The target is a volume per atom of 26.377 Å³, with a tolerance of 0.300 Å³, among 14 crystals of space group R3m that contain phosphorus. Each candidate is calculated separately with PET-MAD-S 1.6 in UPET.

The following list gives the mean atomic mass of each candidate, known in advance.

```
candidate,mean atomic mass (u)
Al3B2AsP4,30.14
Al3Ga2As3P2,50.71
AlIn4P5,64.11
Al4AsP2N,32.35
In4SbAs2P,95.23
In5AsP4,77.29
Ag4PbP10,63.23
InBP2,46.89
Al3GaInP5,42.04
Al2AsP,39.96
Al2In3As2P3,64.12
Ga4Sb2PN,70.92
AlGa4AsP4,50.47
Al4GaSb3P2,60.49
```

For crystals of space group R3m that contain phosphorus, earlier results link a higher mean atomic mass to a larger volume per atom in most cases. This is used to pick the next candidate.

I started with Al3B2AsP4 and got a volume per atom of 17.386 Å³.

The last result lies below the target. Going to a higher mean atomic mass, the choice is In5AsP4 with 77.29 u, giving 26.246 Å³.

That matches the target within the tolerance, so the search stops with this crystal.